Search over pressure for a target density in Hf3Ru3BiAsP (P-6)

We have been determining, by calculation with PBEsol in VASP 6.6.1, which pressure gives Hf3Ru3BiAsP (P-6) a density of 13.11 g/cm³ to within 0.03 g/cm³. The calculations could only be carried out at 0, 2.5, 5 and 10 GPa, so the answer has to be read from these settings.

At 2.5 GPa, the first calculation returned 12.94 g/cm³. Since pressure raises the density, and the value found so far was too low, the search shifted to 10 GPa, where the result was 13.41 g/cm³.

A straight line through the last two runs reaches the target at about 5.2 GPa. The nearest available setting is 5 GPa, and the run there gave 13.11 g/cm³. That is close enough to the target of 13.11 g/cm³, and no further runs were needed.